At which share of Sb replaced by Bi does the volume per atom of Hf3W3Sb2 (R32) reach 18.270 Å³, within 0.040 Å³? We answer this with PET-OMAD-S calculations in UPET 0.3.1. Calculations are available only at 0, 25, 50, 75 and 100 %.

Starting at 25 % gives 18.492 Å³. Since the result is too high and a single run fixes no direction, 50 % is tried next and gives 18.689 Å³. The step went the wrong way, so 0 %, on the other side, follows. It gives 18.287 Å³. This meets the target of 18.270 Å³ within tolerance, ending the search after three runs.